For TiPd (Pmma) I look for the strain along [100] under uniaxial stress that brings the volume per atom to 15.26 Å³ within 0.01 Å³. The runs are HSE06 calculations done in the unnamed code. Calculations can be done at -3.6, -2.4, -1.2 and 0 % and at no other settings.

Beginning with 0 %, I get 15.36 Å³.

The value so far is too high. Since stretching a crystal usually gives it more volume, I move to -2.4 %, which gives 15.26 Å³. This meets the target of 15.26 Å³ within the tolerance, so no further run is needed.